The aim was to find the pressure at which the Poisson's ratio of RbBr (rock salt) came to 0.334, within 0.005. The runs used PBEsol in Quantum ESPRESSO 7.5. Only a fixed set of settings was available for the simulations: 0, 1.5, 3 and 4.5 GPa.

The initial run was made at 0 GPa and gave 0.286. Since the first run, at one end of the settings, had landed too low, the remaining candidates all lay on one side of it. The calculation at 1.5 GPa followed and returned 0.335. That was close enough to 0.334, and the search ended after two runs.